The target is a lattice parameter a of 3.863 Å for SrTiO3 (Amm2), to within 0.002 Å. Runs with PET-MAD-S 1.6+D3(BJ) in UPET at different values of the pressure are used to locate it. The calculations are restricted to the following settings: 0, 1.5, 3, 4.5 and 6 GPa.

The first run, at 0 GPa, gives 3.893 Å. With the value too high, the choice of the next setting follows from the fact that pressure usually shortens the lattice parameters. Accordingly, 3 GPa is tried next, and it yields 3.873 Å. Drawing a straight line through the two most recent points gives roughly 4.5 GPa for the target. The closest setting we can use is 4.5 GPa, and it yields 3.863 Å. This is within the tolerance, and the search ends with three runs in total.